# Biaxial strain in the (0001) plane as a handle on the density of Hf3Ta2Se4S6 (P3m1)

Here's a search for the biaxial strain in the (0001) plane at which Hf3Ta2Se4S6 (P3m1) has a density of 7.168 g/cm³ (tolerance 0.020 g/cm³). All runs are PBE+D3(BJ), done in VASP. The calculations can only be done at -1.2, 0, +1.2 and +2.4 %. Any answer has to come from that set.

The first run, at 0 %, gives 7.314 g/cm³. The current value is too high, and stretching a crystal usually lowers its density. That makes +2.4 % the sensible next step. It gave 7.044 g/cm³. Going by a straight line through the previous two points, the target should be near +1.3 %. At +1.2 %, the nearest setting on offer, the result is 7.175 g/cm³. This one is inside the tolerance, which ends the search.